Among 12 crystals of space group I-4m2 that contain tellurium, a crystal with a volume per atom of 32.3 Å³ (tolerance 0.4 Å³) was sought. Each candidate was calculated in turn with SevenNet-0 in SevenNet. The mean atomic mass of each candidate was already known and is listed below.

```
candidate    mean atomic mass (u)
GeBi2Te4                      143
ScGeSbTe4                     107
Cd5TeSe2S2                     91
Zn3TeS2                        65
PbSb2Te4                      137
GeBiSbTe4                     131
PbBi2Te4                      162
Ga2PbTe4                      122
Ga2GeTe2Se2                    89
Sc2GeTe2Se2                    82
La2TeSO                        91
Mg3Te2Se                       68
```

For crystals of space group I-4m2 that contain tellurium, earlier results indicated that the volume per atom was mostly larger where the mean atomic mass was higher. The search made use of this.

1. Zn3TeS2 was calculated first. Its volume per atom came out at 23.1 Å³.
2. The value was below the target. GeBiSbTe4 followed, with a higher mean atomic mass of 131 u, and yielded 33.7 Å³.
3. By linear estimate, the target corresponded to a mean atomic mass of about 122 u. Ga2PbTe4 was the closest remaining match at 122 u and gave 32.4 Å³.

The requirement was met, and no further crystals were examined.